This search looks for the biaxial strain in its plane that gives HfPtSe2S2 (single layer) a film height of 3.148 Å, to within 0.010 Å. Each run is an r2SCAN calculation in VASP. Runs can be made at 0, +0.8, +1.6 and +3.2 % only.

A first calculation at 0 % yields 3.183 Å. A result that is too high at an extreme setting leaves settings on one side only. The search therefore continued with +1.6 %. This run gave 3.097 Å. The last two runs define a straight line. It meets the target at about +0.65 %. The next run is at +0.8 %, the nearest setting. The result is 3.142 Å. This is close enough to the target. The search took three runs in all.

Each run described above is listed below. The rows follow the order of the runs.

```
strain (%)  height (Å)
0                3.183
1.6              3.097
0.8              3.142
```